**Finding the pressure that sets the density of CuAgCl2 (R3m)**

Calculations with GFN1-xTB in tblite are used to locate the pressure at which the density of CuAgCl2 (R3m) equals 4.374 g/cm³ to within 0.030 g/cm³. Runs are available only at 0, 1.5, 3 and 6 GPa.

At 0 GPa, the starting point, the result is 4.243 g/cm³.

Because pressure raises the density, a value that is too low calls for a move toward 1.5 GPa. That run gives 4.371 g/cm³.

The result matches the target of 4.374 g/cm³ within the tolerance, so the search stops after two runs.